**The formation energy of crystals that contain calcium: finding a match to a target**

Among 10 crystals that contain calcium, one with a formation energy of -0.607 eV/atom, within 0.100 eV/atom, is sought. Candidates are calculated one at a time with r2SCAN in VASP. Known values of mean atomic mass for the candidates:

\begin{tabular}{lr}
\hline
candidate & mean atomic mass (u) \\
\hline
Ca2OsO4 (Cmce) & 47.77 \\
Ca2SnPCl3 (P4/mmm) & 48.03 \\
Ca3WO6 (P2\_1/c) & 40.01 \\
CaLa2Se4 (I-42d) & 90.54 \\
CaMg2WO6 (P2\_1/c) & 36.85 \\
Ca3Hf3Cd2C2 (P-4m2) & 90.45 \\
CaAu3 (I4/mmm) & 157.75 \\
Ca3Ag3SbAs2 (P-62m) & 79.49 \\
Ba2Ca2BiAsS (I4mm) & 95.83 \\
SrCaZrHfO6 (F-43m) & 49.34 \\
\hline
\end{tabular}

Earlier results for crystals that contain calcium show that those with a higher mean atomic mass mostly have a higher formation energy. This guides the choice.

The first result, for CaLa2Se4, is -2.334 eV/atom. Too low. Moving to a higher mean atomic mass, the next candidate is CaAu3 (157.75 u), which yields -0.564 eV/atom. CaAu3 meets the target with -0.564 eV/atom, after two runs.